At which pressure does GeTe (R3m) reach a density of 6.55 g/cm³, within 0.03 g/cm³? r2SCAN calculations in VASP answer this. The available settings are 0, 1, 2, 3 and 4 GPa, and no others.

At 0 GPa: 5.96 g/cm³. Value too low. Since pressure raises the density, next: 2 GPa, giving 6.30 g/cm³. Still short of the target, so the next run goes further, to 4 GPa, and gives 6.56 g/cm³. This is within the tolerance of the target, so the search ends.